**On the biaxial strain in its plane required for a given band gap in HfSeS (single layer)**

The question addressed here is what biaxial strain in its plane gives HfSeS (single layer) a band gap of 0.83 eV, allowing a deviation of 0.01 eV. It is answered by calculations with LDA in GPAW. The available settings are limited to 0, +0.75, +1.5 and +2.25 %.

A first calculation at 0 % gives a value of 0.53 eV. With the first run at the outermost setting and its value too low, only settings on the opposite side are left to consider. The next run, at +0.75 %, gives 0.63 eV. According to a straight line through the last two values, the target should be met at roughly +2.25 %. The run at +2.25 %, the nearest setting available, gives 0.83 eV. At +2.25 %, the result of 0.83 eV is close enough to 0.83 eV, and the search is complete.